Tuning the mean nearest-neighbour distance of AlBN2 (P-4m2) by biaxial strain in the (001) plane

Using VASP 6.6.1 with LDA, we searched for the biaxial strain in the (001) plane that brought the mean nearest-neighbour distance of AlBN2 (P-4m2) to 1.6728 Å, within a tolerance of 0.0010 Å. Only the settings -3.6, -2.4, -1.2 and 0 % were available for the calculations.

The search began at 0 %, which gave 1.6821 Å.

The result was too high, so the next setting was taken on the side indicated by the relation that stretching a crystal usually moves its atoms apart. -1.2 % was then calculated, giving 1.6722 Å.

This met the target of 1.6728 Å within the tolerance, completing the search after two runs.

From interpolation between the runs, the exact target of 1.6728 Å was estimated at about -1.13 %.